Calculations with PBEsol in VASP locate the share of Ti replaced by Sc that brings the density of TiN (rock salt) to 5.55 g/cm³, within 0.06 g/cm³. The runs are restricted to 0, 25, 50, 75 and 100 %.

At 75 % the result is 4.66 g/cm³. As the value is too low and the trend unknown, a second run at 25 % yields 5.23 g/cm³.

Continuing in the same direction to 0 % gives 5.52 g/cm³. This meets the target within the tolerance and concludes the search.